The search concerns SiGeSnN4 (Pm) and asks which biaxial strain in the (100) plane brings its mean nearest-neighbour distance to 1.8425 Å, within 0.0010 Å. The answer is obtained from PBE calculations in VASP 6.6.1. Calculations are available only at 0, +1.5, +3 and +4.5 %.

Initially, a run is made at 0 %. It returns 1.8262 Å. Stretching a crystal usually moves its atoms apart, as is known. As the value so far is too low, the search continues with +1.5 %, which produces 1.8341 Å. On a linear estimate from the last two points, the target would be met at about +3.1 %. A run at +3 %, the nearest setting available, gives 1.8429 Å. With this result inside the tolerance, the search is complete after three runs.